CeO2 (fluorite): solving for the biaxial strain in the (001) plane at a given in-plane stress

The task is to find the biaxial strain in the (001) plane that puts the in-plane stress of CeO2 (fluorite) at 1.86 GPa, with a tolerance of 0.40 GPa. We calculate with PBEsol, using GPAW. The available settings are -1, -0.5, +0.5 and +1 %. There are no runs at any other setting.

The first run is at -1 % and gives -4.11 GPa. We know that more stretching needs more tensile stress. With the current value too low, that points to +0.5 %, and the run there gives 1.97 GPa. Inside the tolerance. The search finishes after two runs.